The workflow calculates the Fermi velocity of 9 crystals of space group P-6m2, one at a time. It stops when a result lies within 0.09 ×10⁵ m/s of 6.32 ×10⁵ m/s. The calculations use LDA in VASP. The table below gives the known volume per atom of each candidate. The values are taken from earlier calculations.

```
candidate  volume per atom (Å³)
HfTiN2                     10.2
SnPbAs2                    28.9
HfVN2                       9.7
SnPbBi2                    37.7
InAu2Sn                    21.5
HfNbN2                     10.7
HfTaN2                     10.7
SnPbSb2                    34.9
Au2PdPt                    15.6
```

The choice of candidates is guided by earlier results for crystals of space group P-6m2. In these, the Fermi velocity is mostly higher when the volume per atom is larger.

Candidate one is InAu2Sn. It yields 10.64 ×10⁵ m/s.

This result is too high. The next candidate therefore has a smaller volume per atom. It is HfVN2, with a volume per atom of 9.7 Å³. Its result is 3.41 ×10⁵ m/s.

From the two latest results, a linear estimate puts the target at a volume per atom of 14.4 Å³. The next candidate is Au2PdPt, whose volume per atom is 15.6 Å³. The calculation gives 6.26 ×10⁵ m/s.

The calculation for Au2PdPt yields 6.26 ×10⁵ m/s, which satisfies the target. No further candidates are needed. The search used three runs.